Which of 12 crystals of space group C2/m has a volume per atom of 26.915 Å³, within 0.900 Å³? To find out, the volume per atom is calculated for one candidate at a time with r2SCAN in VASP 6.6.1. Each candidate's mean atomic mass, known beforehand, appears in the table that follows.

| candidate | mean atomic mass (u) |
|---|---|
| Na4PtRuSb4 | 88 |
| WSnTe3Se | 127 |
| ZnCdPb10Te12 | 158 |
| SnPb5S6 | 112 |
| HfTiPt2S8 | 73 |
| ZrRu3N4 | 56 |
| Sc2AlInN4 | 36 |
| Ti2WMoC4 | 53 |
| CdSbS2Br | 76 |
| CsRbCu2S4 | 59 |
| Ni3Sn4 | 93 |
| In2CoAg3O6 | 59 |

In earlier results for crystals of space group C2/m, a higher mean atomic mass has mostly been accompanied by a larger volume per atom. We use this trend to decide which of the candidates to examine.

Taking ZrRu3N4 first, we obtain 10.262 Å³. Because the last value is too low, the next candidate should have a higher mean atomic mass. WSnTe3Se, at 127 u, is chosen and yields 31.621 Å³. The linear estimate based on the two most recent results is a mean atomic mass of about 111 u. SnPb5S6 comes closest among the remaining crystals, at 112 u, and gives 26.332 Å³. This is within the tolerance around the target of 26.915 Å³, so the crystal sought has been found.